Calculations with PBE in GPAW 26.7.0 are used to find the biaxial strain in the (001) plane at which Mo4SeS7 (Pm) attains a band gap of 0.884 eV, to within 0.008 eV. The geometries used here come from an earlier relaxation with PBE+D3(BJ). Runs can be carried out at -4.5, -3, -1.5 and 0 %, and at no other setting.

At 0 %, the initial run gives 0.730 eV. The value from the first run, made at the end of the available range, is too low. The search accordingly moves to the settings that remain on one side, beginning with -3 %, which gives 0.824 eV. The last two runs, joined by a straight line, point to roughly -4.9 %. At -4.5 %, the closest setting that can be used, the result is 0.888 eV. With the result inside the tolerance, the search is complete after three runs.